# Selection from crystals of space group Imm2 for a given density

Which of 13 crystals of space group Imm2 has a density of 7.880 g/cm³, within 0.400 g/cm³? Density is calculated one candidate at a time with PBEsol in VASP 6.6.1.

Known mean atomic mass of the candidates:

```
candidate     mean atomic mass (u)
Nb2Sn2Pb4O13                    70
Ta2CrCN2                        76
TaNbCrC3                        60
AlCu2Ag                         65
Al2GaAs3                        58
Si2Sn                           58
FeNi2Pt2                       113
Al2In5As6N                      78
GaInCu2O4                       47
Ga2WB2                          69
TiNbVN3                         39
Si9Ge5                          44
V3Ir4W                         138
```

The choice is guided by earlier results for crystals of space group Imm2: where the mean atomic mass is higher, the density is mostly higher.

Beginning with Ta2CrCN2, the result is 12.482 g/cm³.

To bring the result down, GaInCu2O4 was tried, having a lower mean atomic mass of 47 u. It gives 6.342 g/cm³.

The value lies below the target, and a candidate with a higher mean atomic mass is taken: Al2GaAs3 (58 u), which gives 4.220 g/cm³.

Contrary to the guide, Al2GaAs3 is further off. Mean atomic mass alone does not set the result. Continuing. To bring the result up, Nb2Sn2Pb4O13 is calculated next, with a higher mean atomic mass of 70 u. It gives 8.132 g/cm³.

This crystal lies within tolerance of the target, and the search is complete.